### Search for a specified electron affinity among films with (100) faces that contain oxygen

Calculations with r2SCAN+rVV10 in VASP 6.6.1 are used to search 8 films with (100) faces that contain oxygen for an electron affinity of 3.74 eV, within 0.07 eV. One candidate is calculated at a time. The geometries were taken from an earlier relaxation with PBEsol.

The candidates and their band gap, as obtained in earlier calculations, are listed in the table below.

```
candidate     crystal structure    film  band gap (eV)
HfTiO4(100)               I-4m2   7.8 Å          3.434
Li2SnO3(100)             Cmc2_1   5.0 Å          3.020
ZrO2(100)              P4_2/nmc   9.0 Å          3.485
SnO2(100)                rutile  11.9 Å          2.019
SnSiO4(100)             P-42_1m   8.9 Å          2.519
TiO2(100)                  C2/m  11.7 Å          3.250
SiO2(100)                rutile   8.4 Å          5.462
Ga2O3(100)                 C2/m  17.9 Å          2.867
```

Earlier results for films with (100) faces that contain oxygen show that those with a larger band gap mostly have a smaller electron affinity. This guides the choice of the next candidate.

The first candidate is SnSiO4(100), whose electron affinity comes out as 5.29 eV. Since the result exceeds the target, the next candidate should have a larger band gap. This is HfTiO4(100) (3.434 eV), which gives 3.71 eV. This is the crystal in question, and no further candidates are examined.